Searching among crystals of space group P4mm for a wanted density

Here we search 11 crystals of space group P4mm for one with a density of 2.1 g/cm³, with a tolerance of 0.3 g/cm³. Each step is a PBE calculation in VASP for a single candidate. Each candidate's mean atomic mass is known in advance and appears in the table.

```
candidate  mean atomic mass (u)
Ba5HfO2                     112
NaAl2O3                      21
ZrInS3                       60
TeO                          72
Al3BN2                       20
Al6W                         49
ScPt3S                      132
Pt2B2Cl                      89
Al3Bi2O                      86
HfO2                         70
Be6S                         12
```

When we look at earlier results for crystals of space group P4mm, a higher mean atomic mass tends to go with a higher density. That gives us a sensible way to choose. First up is ZrInS3, for which we obtain 4.0 g/cm³. The result is above the target. Following the rule of thumb, we move to a lower mean atomic mass and choose Al6W (49 u), which gives 3.7 g/cm³. To bring the value down toward the target, we try NaAl2O3, with a lower mean atomic mass of 21 u. The result is 2.2 g/cm³. This crystal matches the target closely enough, and the search is complete.